Among 13 crystals that contain aluminium, which one reaches a bulk modulus of 54.96 GPa within 5.00 GPa? The bulk modulus is calculated for a single candidate at a time, using PBE in the unnamed plane-wave code.

The table below gives the mean nearest-neighbour distance for each candidate, as obtained in earlier calculations.

```
candidate      structure  mean nearest-neighbour distance (Å)
Sc2Al4GaInO12        P-1                                1.844
AlInO3               R32                                1.991
ZnAl2Se4             I-4                                2.434
AlGaIn2Se6            R3                                2.611
Al5Ga3Au4          P-43m                                2.625
AlCo2W            P4/mmm                                2.503
Al2Ga3BiAs4          R3m                                2.513
AlIn2N3             P3m1                                2.034
LaYAl2O6           P-3m1                                1.959
BaHfAl2O6         P4/mmm                                2.011
Al4SbAsP2           Amm2                                2.447
Al3In3SbAs2P3       P31m                                2.527
ScAlInN3              Cc                                1.987
```

Previous results for crystals that contain aluminium point to a simple trend, in which those with a larger mean nearest-neighbour distance mostly have a lower bulk modulus. The choice of candidates follows this trend. Our first choice is Sc2Al4GaInO12. Its bulk modulus is 140.12 GPa. That is too high, so next comes a crystal with a larger mean nearest-neighbour distance: Al4SbAsP2, whose mean nearest-neighbour distance is 2.447 Å. It gives 67.86 GPa. Going by a linear estimate through the last two results, the target lies at a mean nearest-neighbour distance near 2.555 Å. Among the remaining crystals, Al3In3SbAs2P3 is closest with 2.527 Å, and it gives 58.47 GPa. The value agrees with the target within the tolerance, and the search is complete after three runs.